Selecting from crystals of four elements by formation energy

The target is a formation energy of -1.4638 eV/atom, within 0.1000 eV/atom, among 13 crystals of four elements. Each candidate is calculated separately with PBEsol in GPAW 26.7.0. Each candidate comes with a known mean atomic mass, listed below.

\begin{tabular}{lrr}
\hline
candidate & structure & mean atomic mass (u) \\
\hline
Ba2TaRuO6 & Fm-3m & 65.3 \\
ScGaGeTe4 & I-4m2 & 99.7 \\
MnWSeS & P3m1 & 87.5 \\
ZnAg2SnS4 & Aem2 & 66.0 \\
HfSnPb2O6 & Pmm2 & 80.8 \\
ZrHfVO6 & P3m1 & 46.3 \\
Hf2Ti2CN & P2 & 79.8 \\
MgSnBiP & I2\_12\_12\_1 & 95.7 \\
MgZn2Cd2O5 & Cm & 46.0 \\
ZrHfCO & P4/mmm & 74.4 \\
CsKGe2Cl6 & P4/mmm & 53.0 \\
TiTa2VC4 & C2/m & 63.6 \\
HfTi2WO8 & Pmmm & 48.8 \\
\hline
\end{tabular}

In earlier results for crystals of four elements, mean atomic mass and formation energy mostly rise together, a higher mean atomic mass coming with a higher formation energy. The next candidate is chosen accordingly. Calculated first, ZnAg2SnS4 gives -0.3909 eV/atom. The value is too high, so ZrHfVO6 is tried next for its lower mean atomic mass of 46.3 u. It gives -2.9936 eV/atom. Through the last two results, a straight line meets the target near a mean atomic mass of 57.9 u. CsKGe2Cl6, with 53.0 u, is closest of those left and gives -1.3745 eV/atom. Being close enough to -1.4638 eV/atom, this crystal ends the search.